**Finding the pressure that gives LaS (rock salt) a chosen volume per atom**

Using PET-OMAD-S in UPET 0.3.1, we search for the pressure at which the volume per atom of LaS (rock salt) comes to 24.45 Å³, allowing a deviation of 0.02 Å³. The setting must come from the list 0, 0.5, 1 and 1.5 GPa, as these are the only values at which a run is possible.

At 0 GPa, the starting point, the calculation yields 24.69 Å³.

The value so far is too high. Since pressure lowers the volume per atom, the next run moves to 1 GPa, which gives 24.44 Å³.

The result is close enough to the target of 24.45 Å³, so no further run is needed.

An interpolation between the runs puts the exact value of 24.45 Å³ near 0.960 GPa.